# Locating the biaxial strain in the (010) plane at which BaZrS3 (Pnma) attains a given strain normal to the plane

At which biaxial strain in the (010) plane does the strain normal to the plane of BaZrS3 (Pnma) come to 2.72 %, within 0.20 %? This was determined from PBEsol calculations performed in VASP. Runs are available at -3, -1.5, +1.5 and +3 % and at no other settings.

The first calculation, at -1.5 %, gave 1.15 %.

The value obtained so far was too low. Since a crystal that is stretched in a plane usually gets thinner across it, the next run used -3 %, which gave 2.73 %. The result is within the tolerance, and no further runs were needed. In total the search took two runs.